The task is to find the share of Si replaced by As that puts the lattice parameter b of NiPt3Si4 (Pm) at 3.5446 Å, with a tolerance of 0.0010 Å. We calculate with PBEsol, using VASP. The available settings are 0, 6.25, 12.5 and 25 %. There are no runs at any other setting.

At 12.5 %, the result is 3.5683 Å.

Too high, and one run alone gives no direction. At 6.25 % the result is 3.5541 Å.

On a straight line through the last two results, the target sits at about 2.1 %. At 0 %, the nearest setting, we get 3.5444 Å.

That is close enough to 3.5446 Å, within the tolerance, so the search ends after three runs.